Goal of this workflow: a change in volume per atom of -6.3 % (within 0.3 %) for ZrTiS4 (P-4m2), reached by adjusting the pressure. Each run is a GFN1-xTB calculation in tblite 0.8.0. Calculations are possible at 2, 4, 6 and 8 GPa, and at no other settings.

Running at 4 GPa first, we obtain -4.3 %. Too high so far. A second run at 6 GPa will show which direction to take, and it gives -6.2 %. Since the value is within the tolerance, the workflow stops at this point.